At which shear strain between [100] and [010] does the mean nearest-neighbour distance of TaWMoSi6 (Cm) reach 2.59 Å, to within 0.01 Å? We answer this with SevenNet-0 calculations in SevenNet. Runs are possible only at the following settings: 0, +1.5, +3 and +4.5 %.

The search begins with a run at 0 %, which gives 2.63 Å. Since the first run already used a setting at the edge of the range and gave too high a value, only one direction is left. The run with +1.5 % gives 2.62 Å. Still short of the target, so we move on to +3 %, which gives 2.59 Å. The run at +3 % gives 2.59 Å, which meets the target of 2.59 Å. This took three runs.